### Selection of a crystal by minimum optical phonon frequency from crystals of space group Imm2

The question is which of 14 crystals of space group Imm2 has a minimum optical phonon frequency of 42 cm⁻¹, within 4 cm⁻¹. The minimum optical phonon frequency is calculated with PET-MAD-S 1.6 in UPET, one candidate at a time.

Each candidate's mean atomic mass, which is known in advance, appears in the following table.

| candidate | mean atomic mass (u) |
|---|---|
| Zn2BeSeS2 | 47.14 |
| B5SbP4 | 29.97 |
| SrAl2Ga2 | 56.21 |
| Hf3Si3P8 | 61.97 |
| Si2Ge | 42.93 |
| Au2SnSe3 | 124.93 |
| Hg3Te2Se | 155.99 |
| ZnCd2Te3 | 112.17 |
| Au2SnTe3 | 149.24 |
| Au2SnS3 | 101.47 |
| AlGa2As2P | 57.87 |
| Hf3Ge3N8 | 61.82 |
| Al5As2P3 | 37.77 |
| In5SbAs2P2 | 90.77 |

For crystals of space group Imm2, earlier calculations indicate that the minimum optical phonon frequency is mostly lower where the mean atomic mass is higher. The search made use of this.

1. The search begins with Si2Ge, which gives 109 cm⁻¹.
2. The value being too high, the search turns to ZnCd2Te3, which has a higher mean atomic mass (112.17 u). Its calculated value is 37 cm⁻¹.
3. According to a linear estimate, the target corresponds to a mean atomic mass of about 107.36 u. The candidate closest to this among those left is Au2SnS3 (101.47 u), with a result of 31 cm⁻¹.
4. With Au2SnS3, the result moved away from the target despite the rule of thumb, a sign that the mean atomic mass does not account for everything. As the value is below the target, In5SbAs2P2 is chosen next for its lower mean atomic mass of 90.77 u, and it gives 40 cm⁻¹.

Its result meets the target of 42 cm⁻¹ within the tolerance, which identifies it as the crystal sought.